For Si3GeO8 (P3), the pressure required for a band gap of 5.51 eV within 0.01 eV is located by successive r2SCAN runs in VASP. Calculations are available only at the following settings: 0, 1.5, 3 and 6 GPa.

The first run, at 6 GPa, gives 5.63 eV.

With the first result, obtained at the end of the range, exceeding the target, the remaining candidates all lie on one side. 1.5 GPa follows and yields 5.51 eV.

With 5.51 eV at 1.5 GPa, the search ends after two runs.